Target ionisation energy: 5.90 eV, within 0.06 eV. Candidates: 11 films with (010) faces. Calculated one by one, PBEsol, VASP 6.6.1. Below is the mean nearest-neighbour distance for every candidate, taken from earlier calculations.

\begin{tabular}{lrrr}
\hline
candidate & crystal structure & film & mean nearest-neighbour distance (Å) \\
\hline
Sc2AlIn2N5(010) & Imm2 & 9.1 Å & 2.17 \\
BaSn2PbS4(010) & C2/m & 4.2 Å & 2.64 \\
Al2Ga3Sb4As(010) & Cm & 4.3 Å & 2.53 \\
Al2AsN(010) & Cm & 5.4 Å & 1.98 \\
GaInN2(010) & – & 12 Å, In at the surface & 1.98 \\
CuAgS(010) & Cmcm & 13.4 Å & 2.27 \\
AlIn2As3(010) & Imm2 & 12.6 Å & 2.52 \\
Al6SbAsP4(010) & Cm & 17.9 Å & 2.39 \\
GaAl3N4(010) & Cm & 6.3 Å & 1.83 \\
NbGaO4(010) & Cmmm & 10.0 Å & 1.95 \\
Al2InSb3(010) & Imm2 & 13.3 Å & 2.69 \\
\hline
\end{tabular}

We pick using a trend seen before in films with (010) faces. Those with a larger mean nearest-neighbour distance mostly have a lower ionisation energy. The trend is not assumed beyond films with (010) faces.

1. Began with Al6SbAsP4(010), which gives 5.08 eV.
2. This is below the target, so a crystal with a smaller mean nearest-neighbour distance is next: Sc2AlIn2N5(010), with 2.17 Å. It gives 4.23 eV.
3. Wrong direction with Sc2AlIn2N5(010), despite its mean nearest-neighbour distance. Keep searching. Under target, so smaller mean nearest-neighbour distance next. Candidate GaAl3N4(010), mean nearest-neighbour distance 1.83 Å. Result: 5.91 eV.

This is the one. We stop here.